Problem: which of 13 crystals of space group Pbam has a formation energy of −1.40 eV/atom, within 0.09 eV/atom? The formation energy is calculated with PBEsol in Quantum ESPRESSO 7.5, one candidate at a time.

From earlier calculations, the candidates have the volumes per atom shown in the table.

```
candidate,volume per atom (Å³)
PbZrO3,14.13
Mg2SiO4,8.86
Nb2Pd3Se8,22.07
Ta2O5,17.25
Cs2HgSe2,39.59
Tl4PbI6,37.75
Cd2SnO4,12.64
Cs2HgTe2,46.63
In4PbI6,36.55
Nb2Pd3S8,19.94
Nb2O5,17.24
Ca2SnO4,12.91
K4PbI6,40.12
```

Since earlier results for crystals of space group Pbam mostly pair a larger volume per atom with a higher formation energy, this trend directs the search.

For In4PbI6, the first candidate, the calculation gives −0.65 eV/atom. The result lies above the target, so Nb2Pd3Se8, whose volume per atom is smaller at 22.07 Å³, is tried. It gives −0.64 eV/atom. The result for Nb2Pd3Se8 moved away from the target, against the rule of thumb, so volume per atom is not all that counts. The search continues. To bring the value down, Cd2SnO4 is taken next, since its volume per atom is smaller (12.64 Å³). The result is −1.38 eV/atom. Match found. The search is complete after three runs.